### Sr2TiO4 (I4/mmm): in-plane stress against biaxial strain in the (110) plane

The goal is an in-plane stress of 4.7 GPa for Sr2TiO4 (I4/mmm), within 0.5 GPa. The setting varied is the biaxial strain in the (110) plane. Calculations use PET-OMat-S in UPET 0.3.1. Calculations are restricted to the settings -2, -1, +1 and +2 %.

A first calculation is made at -1 %. It returns -2.6 GPa.
The current value is too low. It is known that more stretching needs more tensile stress. The search therefore moves to +2 %, which gives 4.6 GPa.
The result matches the target of 4.7 GPa within the tolerance. No further runs are needed.